So, for Re (hcp): which pressure brings its Fermi velocity to 5.61 ×10⁵ m/s, to within 0.01 ×10⁵ m/s? We'll work it out with optB88-vdW, using Quantum ESPRESSO. The runs are limited to 0, 2.5, 5 and 10 GPa, with nothing in between.

At 10 GPa, the result is 5.70 ×10⁵ m/s. Here the first run already used the outermost setting and landed too high. With only one side left to try, we take 5 GPa, and the result is 5.61 ×10⁵ m/s. So we're within the tolerance, and that ends the search.